Among 10 crystals of space group Cmm2, a crystal with a Young's modulus of 141.7 GPa, within 8.0 GPa, is sought. Candidates are calculated one after another with PET-OMat-S, using UPET 0.3.1. Values of the volume per atom from earlier calculations are available for all candidates and are collected below.

```
candidate      volume per atom (Å³)
NaSc3HgSb2As2                 30.51
Ca2MgCdI2N2                   26.70
Fe7CoB4                        8.99
Mg3Zn3Cd2S8                   22.68
Ti2NbVO8                      11.23
Hf2NbVO8                      12.20
Ni3Pd5                        13.77
Zr2NbVO8                      12.38
Cu5Ir3                        13.11
MnCu3Se2S2                    21.22
```

Earlier results show a trend for crystals of space group Cmm2: those with a larger volume per atom mostly have a lower Young's modulus. Candidates are chosen with this in mind.

For Cu5Ir3, the first candidate, the result is 183.0 GPa. Because the result lies above the target, the choice falls on a crystal with a larger volume per atom, namely Ni3Pd5 (13.77 Å³). The calculated value is 144.9 GPa. With this result inside the tolerance, the search identifies this crystal as the one sought.